### Which of the crystals that contain sulfur has the electronic permittivity I am after

Goal: among 15 crystals that contain sulfur, one with an electronic permittivity of 8.225, within 0.200. I run r2SCAN in the unnamed plane-wave code on the candidates one after the other. Before these runs, the structures were relaxed with PBEsol. Earlier calculations give the following band gaps for the candidates:

| candidate | band gap (eV) |
|---|---|
| Li2CdSnS4 (Pmn2_1) | 2.5 |
| AlGa2InS6 (R3) | 1.7 |
| Bi4SeS5 (P2_1/m) | 1.3 |
| NbCu3S4 (P-43m) | 1.8 |
| MgZnS2 (P-4m2) | 3.3 |
| Li4Cd2GeSnS8 (Pm) | 2.6 |
| TaCu3S4 (P-43m) | 2.1 |
| ScTlS2 (P6_3/mmc) | 1.1 |
| Li2CdGeS4 (Pmn2_1) | 2.9 |
| InBiS3 (R3c) | 1.6 |
| Zn2SeS (P3m1) | 2.1 |
| AgGaS2 (I-42d) | 1.5 |
| VCu3S4 (P-43m) | 1.2 |
| GaInS3 (R-3) | 1.1 |
| Zn2SeS (P-4m2) | 2.2 |

From what I have seen before for crystals that contain sulfur, the electronic permittivity tends to fall as the band gap rises. I pick candidates on that basis. I started with Zn2SeS (P-4m2) and got 5.901. The result is below the target, so I picked AgGaS2, with a smaller band gap of 1.5 eV. Result: 6.441. Below target. Next candidate: ScTlS2, band gap 1.1 eV, which is smaller. It gives 8.230. Good enough: this crystal meets the target, and it took three runs.